We want the mean nearest-neighbour distance of ZnIn2SnO6 (P-6m2) to come to 2.044 Å, give or take 0.001 Å, and we look for the pressure that does this. Each run is a PBE calculation in the unnamed code. Keep in mind that runs are possible only at 0, 1.5, 3 and 4.5 GPa.

We begin with 0 GPa, which gives 2.066 Å. At this point the value is too high. Recall that pressure usually brings the atoms closer together. Following this, we move to 3 GPa, which gives 2.051 Å. A straight line through the last two runs reaches the target at about 4.4 GPa. The nearest setting available is 4.5 GPa, and it gives 2.045 Å. This matches the target of 2.044 Å within the tolerance, so the search stops after three runs.